In this section I look for the biaxial strain in the (001) plane that brings the effective hole mass of ZrHf3O8 (C2/m) to 1.99 mₑ, within 0.02 mₑ, with calculations done in CP2K at the PBE level. Only the settings -3, -2, -1 and 0 % were available for the runs.

The search begins at 0 %, where the result is 1.93 mₑ.

A value below the target was obtained in the first run, which used a setting at one end of the range. The search is therefore continued on the one remaining side, with −1 %. The result is 1.99 mₑ. Since this result lies within the tolerance, the search was complete after two runs.